### Screening crystals of three elements for a target transverse speed of sound

Which of 14 crystals of three elements has a transverse speed of sound of 2.89 km/s, to within 0.08 km/s? To answer this, the transverse speed of sound is calculated candidate by candidate with SevenNet-l3i5, using SevenNet. Already available for every candidate is the mean atomic mass, listed in the following table.

\begin{tabular}{lrr}
\hline
candidate & structure & mean atomic mass (u) \\
\hline
TaNbC2 & P4/mmm & 74 \\
Ag2Sb8O21 & C2/m & 49 \\
SrHfI2 & P-3m1 & 130 \\
TaNbMo2 & P2/m & 116 \\
TiMnGa2 & Cmmm & 61 \\
SnSiO4 & P2 & 35 \\
ZrHf3O8 & P2\_1 & 63 \\
Cu2AgIr & C2/m & 107 \\
Hf3CrN4 & Pm-3m & 80 \\
Al8AsP7 & P3m1 & 32 \\
FeCo2Pd & P2/m & 70 \\
MgHgS2 & P-4m2 & 72 \\
AuPd2Sn & Ama2 & 132 \\
HfPbO3 & cubic perovskite & 87 \\
\hline
\end{tabular}

Among crystals of three elements, a higher mean atomic mass has in earlier results mostly gone together with a lower transverse speed of sound. The search uses this to decide which candidate to try.

The search starts with ZrHf3O8, whose transverse speed of sound is calculated to be 3.27 km/s. To bring the value down toward the target, a crystal with a higher mean atomic mass is chosen next: Hf3CrN4, at 80 u, which gives 2.81 km/s. The crystal therefore matches the target within the tolerance and is the one the search was looking for.